# Comparing crystals of space group P3m1 against a target Young's modulus

Which of 12 crystals of space group P3m1 has a Young's modulus of 187.81 GPa, within 6.00 GPa? The Young's modulus is calculated for one candidate at a time, with PET-MAD-S 1.6 in UPET 0.3.1.

Below, the volume per atom of each candidate is given as found in earlier calculations.

| candidate | volume per atom (Å³) |
|---|---|
| Li6Mg5Al | 20.147 |
| CdHgS2 | 25.770 |
| Mg5Hg3SeS7 | 24.419 |
| NbMo3C2N2 | 10.486 |
| Cd3HgTe2S2 | 30.154 |
| ZnSnAs2 | 25.455 |
| Ga5GePb2 | 24.914 |
| MgCd3Se2S2 | 26.351 |
| Al5GaP2N4 | 13.245 |
| Al2InSb3 | 31.249 |
| Zn2BeS3 | 17.856 |
| Hg2TeS | 30.688 |

Earlier results indicate that, for crystals of space group P3m1, the Young's modulus is mostly lower where the volume per atom is larger. The choice of candidates follows this pattern.

1. The first candidate is Li6Mg5Al, and its Young's modulus comes out as 36.69 GPa.
2. This is too low, so a crystal with a smaller volume per atom is tried next: NbMo3C2N2, whose volume per atom is 10.486 Å³. It gives 412.14 GPa.
3. Next comes Zn2BeS3, whose volume per atom of 17.856 Å³ is closest to the linear estimate of 16.258 Å³. Its result is 105.98 GPa.
4. To bring the value up, the search moves to a smaller volume per atom. With 13.245 Å³, Al5GaP2N4 is chosen, and it gives 191.56 GPa.

That matches the target of 187.81 GPa, so this is the crystal that was sought.